Search among 12 crystals of space group R3m for a minimum optical phonon frequency of 49.3 cm⁻¹, within 3.0 cm⁻¹. Each candidate is calculated separately with LDA, using SIESTA 5.4.2.

Known in advance for every candidate: the mean atomic mass.

```
candidate  mean atomic mass (u)
Si2GeSn                    61.9
AlBP2                      24.9
MgGeSeC                    47.0
B2PN                       16.7
NbBiC2                     81.5
MgPbSeC                    80.6
MgSiSeC                    35.8
TaNb3S8                    59.7
AgBiPI                    118.7
BiSbTe2Se                 133.0
BiAsTe2Se                 123.6
MgSnSeC                    58.5
```

For crystals of space group R3m, earlier results indicate that the minimum optical phonon frequency is mostly lower where the mean atomic mass is higher. The choice of candidates follows this trend.

The first candidate is AlBP2. Its minimum optical phonon frequency comes out at 131.1 cm⁻¹.

Too high, so a higher mean atomic mass is chosen: MgPbSeC, at 80.6 u. Result: 75.4 cm⁻¹.

Linear estimate: mean atomic mass about 106.7 u. Nearest remaining candidate: AgBiPI, 118.7 u. Result: 64.6 cm⁻¹.

Too high. Next is a crystal with a higher mean atomic mass, namely BiAsTe2Se (123.6 u), which gives 50.0 cm⁻¹.

This crystal meets the target 49.3 cm⁻¹ within the tolerance, so it is the one sought. The search ends after four runs.